Searching among crystals of the CsCl type for a chosen volume per atom

The task is to pick, from 13 crystals of the CsCl type, a crystal with a volume per atom of 13.60 Å³ within 0.60 Å³. We calculate the volume per atom with r2SCAN in VASP 6.6.1, one candidate at a time. Below we list the mean atomic mass of all candidates, which is already known.

| candidate | mean atomic mass (u) |
|---|---|
| GaAs | 72.32 |
| WS | 107.95 |
| LuBe | 91.99 |
| PbO | 111.60 |
| AlRh | 64.95 |
| NaCu | 43.27 |
| ZnO | 40.69 |
| InP | 72.90 |
| PbS | 119.63 |
| AlAu | 111.98 |
| FeSi | 41.97 |
| CsI | 129.91 |
| AuSb | 159.37 |

For crystals of the CsCl type, a higher mean atomic mass mostly goes with a larger volume per atom, as earlier results show. We use this to choose among the candidates. Starting with FeSi, we obtain 10.16 Å³. This is too low, so we turn to a crystal with a higher mean atomic mass: AlRh, with 64.95 u. It gives 13.20 Å³. This crystal is the one we were looking for, found after two runs.